The task is to find, among 9 crystals that contain cadmium, one with an elastic constant C13 within 1 GPa of 33 GPa. Each candidate requires a separate Stillinger-Weber calculation in LAMMPS. For each candidate, the mean nearest-neighbour distance is available from earlier calculations. The values are these:

```json
[
  {"candidate": "Zn4CdTe5", "structure": "R3m", "mean nearest-neighbour distance (Å)": 2.6520},
  {"candidate": "Cd7SeS6", "structure": "R3m", "mean nearest-neighbour distance (Å)": 2.5305},
  {"candidate": "CdHgS2", "structure": "P3m1", "mean nearest-neighbour distance (Å)": 2.5292},
  {"candidate": "Cd3Hg3TeS5", "structure": "P3m1", "mean nearest-neighbour distance (Å)": 2.5487},
  {"candidate": "CdHgSeS", "structure": "R3m", "mean nearest-neighbour distance (Å)": 2.5520},
  {"candidate": "Zn5CdSe4S2", "structure": "R3", "mean nearest-neighbour distance (Å)": 2.4159},
  {"candidate": "Zn3CdTe2Se2", "structure": "P-4m2", "mean nearest-neighbour distance (Å)": 2.5610},
  {"candidate": "ZnCdSe2", "structure": "P-4m2", "mean nearest-neighbour distance (Å)": 2.5090},
  {"candidate": "Cd4HgTe3Se2", "structure": "R3m", "mean nearest-neighbour distance (Å)": 2.6934}
]
```

Earlier results for crystals that contain cadmium show that those with a larger mean nearest-neighbour distance mostly have a lower elastic constant C13. This guides the choice of the next candidate. The first candidate is CdHgS2, with an elastic constant C13 of 40 GPa. Too high. Next: Zn4CdTe5, with a larger mean nearest-neighbour distance (2.6520 Å). Result: 33 GPa. This is the crystal sought. The search is complete after two runs.